# Finding the right bulk modulus among crystals of space group P-3m1 that contain germanium

This section looks for a crystal among 8 crystals of space group P-3m1 that contain germanium whose bulk modulus is 77.43 GPa, give or take 1.00 GPa. Candidates are calculated one by one with PET-MAD-S 1.6 in UPET 0.3.1. The mean nearest-neighbour distance of every candidate is already known from earlier calculations. The table below collects these values.

| candidate | mean nearest-neighbour distance (Å) |
|---|---|
| Ru2SiGe | 2.52 |
| SiGe | 2.40 |
| Ge2PbS3 | 2.77 |
| SiGe5 | 2.43 |
| Ge3SeS2 | 2.74 |
| Ge2PbSe3 | 2.88 |
| GeSn2Te2Se | 3.01 |
| Si2Ge | 2.37 |

The choice is guided by earlier results for crystals of space group P-3m1 that contain germanium: those whose mean nearest-neighbour distance is larger mostly have a bulk modulus that is lower.

The first candidate is Si2Ge, with a bulk modulus of 81.39 GPa. Since the result is above the target, the next candidate should have a larger mean nearest-neighbour distance. We pick SiGe (2.40 Å), which gives 76.91 GPa. So this crystal is the one sought, found in two runs.